From a set of 12 crystals of space group R3m, a crystal with a band gap of 1.6 eV, allowing a deviation of 0.1 eV, is to be found. Each candidate is calculated individually in VASP at the r2SCAN level. The crystal structures used here had been relaxed beforehand with LDA.

The candidates are listed below together with their mean atomic mass, which is known beforehand.

\begin{tabular}{lr}
\hline
candidate & mean atomic mass (u) \\
\hline
InAuSb2 & 138.8 \\
TaSi4C5 & 35.3 \\
CaPt3PbO8 & 73.9 \\
AlInAsP & 61.9 \\
MgZn3CdS5 & 49.3 \\
MgHgSe2 & 95.7 \\
Al2Ga2InN5 & 37.8 \\
Si5Sn3 & 62.1 \\
TaCuIr3W & 167.5 \\
Al2Ga3As2P3 & 50.6 \\
Ga5AsP4 & 54.7 \\
CaSnO3 & 41.4 \\
\hline
\end{tabular}

The choice of candidates is guided by earlier results for crystals of space group R3m, in which a higher mean atomic mass mostly goes with a smaller band gap.

The first candidate is AlInAsP, for which a band gap of 1.3 eV is obtained.

This result is below the target, so a crystal with a lower mean atomic mass is taken next: MgZn3CdS5, whose mean atomic mass is 49.3 u. It gives 2.4 eV.

The last result exceeds the target. A candidate with a higher mean atomic mass is therefore calculated: Ga5AsP4 (54.7 u), which yields 1.6 eV.

This crystal is therefore accepted as the one looked for, and the search is concluded.